The biaxial strain in the (0001) plane that gives NiTe (NiAs type) a chosen density

The aim is to find the biaxial strain in the (0001) plane at which the density of NiTe (NiAs type) reaches 8.44 g/cm³, within 0.01 g/cm³. Calculations with PW91 in GPAW answer this. The set of possible settings was limited to -1.5, -1, -0.5 and 0 %.

We begin at 0 %. The result is 8.36 g/cm³. The result so far is too low. It is known that stretching a crystal usually lowers its density. The next run therefore uses −0.5 %. It gives 8.40 g/cm³.

A straight line through the last two runs reaches the target at about −1.00 %. The nearest available setting is −1 %. It gives 8.44 g/cm³. This value meets the target of 8.44 g/cm³ within the tolerance. The search is complete.